In this exercise, the maximum atomic spin moment of 10 crystals that contain palladium is calculated one at a time with PBE in Quantum ESPRESSO until one comes within 0.07 μB of 2.01 μB.

Before starting, look at the density of states near the Fermi level of the candidates, which earlier calculations provide:

```
candidate           DOS within 0.2 eV of the Fermi level (states/eV per atom)
Ni3Pd2 (C2/m)                                                            1.62
Mn2CoPd (P-6m2)                                                          0.60
MnFeNiPd (Ama2)                                                          1.00
CoNi3Pd2 (Amm2)                                                          1.37
Co2Ni2PdPt3 (Pmm2)                                                       1.40
MnFePdPt (P4mm)                                                          1.14
MnPd (R-3m)                                                              0.71
Fe2PdPt (P4/mmm)                                                         0.66
MnFe3Ni2Pd2 (P4mm)                                                       0.77
MnCuPd2 (Pmmm)                                                           0.38
```

To pick the next candidate, we use a trend seen in earlier results for crystals that contain palladium: a higher density of states near the Fermi level mostly comes with a smaller maximum atomic spin moment. Starting with MnFe3Ni2Pd2, the result is 3.49 μB. With the value above the target, CoNi3Pd2 is chosen for its higher density of states near the Fermi level of 1.37 states/eV per atom. It yields 2.02 μB. This crystal matches the target of 2.01 μB within the tolerance, so it is the one we were looking for.